The task: find the share of S replaced by O that gives BeS (zinc blende) a mean nearest-neighbour distance of 1.6510 Å, within 0.0200 Å. We use PBEsol in VASP 6.6.1. Only the settings 0, 25, 75 and 100 % are available for a run, and the search stays within them.

We start at 0 % and obtain 2.0960 Å.

The search starts at the end of the available range, but the value there is too high. As a result, every remaining candidate lies on one side, and 75 % comes next. It yields 1.7498 Å.

From a straight line through the last two points, the target lies at about 96 %. The nearest setting, 100 %, gives 1.6469 Å.

This meets the target of 1.6510 Å within the tolerance, after three runs in total.